The question is which of these 14 crystals of space group R3m has a volume per atom of 24.62 Å³, within 0.90 Å³. The volume per atom is calculated with PET-OMat-S in UPET, one candidate at a time.

The mean atomic mass is already known for every candidate and is listed below.

```
candidate    mean atomic mass (u)
RuBiO3                         72
Ti2Si3Sn2C3                    45
V2CoNiSi2                      46
MgZn4S5                        45
Ga4SbAs2P3                     64
GeSnPb12                      191
AlCu3Ag                        65
Mn2CdNiSb2                     87
In4AsP2N                       76
GaIn3As2P2                     78
Ti2AlPt2P                      91
SnPbBiSb                      164
Al6InSb7                       81
GaMo2C                         68
```

In earlier results for crystals of space group R3m, the mean atomic mass and the volume per atom mostly rise together. A higher mean atomic mass therefore points to a larger volume per atom, and that guides the choice. For MgZn4S5, the first candidate, the result is 20.77 Å³. Too low. The next candidate is Ga4SbAs2P3, whose mean atomic mass is higher at 64 u, and it gives 23.96 Å³. The value is acceptably close to 24.62 Å³, which makes this crystal the answer.